Using PBEsol in Quantum ESPRESSO, we will search for the biaxial strain in the (001) plane at which the phonon-limited electron mobility at 300 K normal to the strained plane of Al2AsP (P-4m2) comes to 848.5 cm²/(V s), allowing a deviation of 3.0 cm²/(V s). For the mobility, the bands were fitted to HSE06 in VASP, and the electron–phonon couplings come from a GGA in Quantum ESPRESSO. For this question, the allowed settings are -1, 0, +1 and +2 %. A run at any other setting is not possible.

As a first run, we take +2 %. This gives 560.2 cm²/(V s). The first run already used a setting at the end of the range, and its value came out too low. That leaves only the settings on one side of it, so the next run uses 0 %. It gives 842.8 cm²/(V s). We are moving the right way but have not arrived. A run further on, at -1 %, gives 849.8 cm²/(V s). This result is close enough to the target of 848.5 cm²/(V s), and the search stops here after three runs. By interpolating between the runs, we estimate that exactly 848.5 cm²/(V s) is reached at about -0.81 %.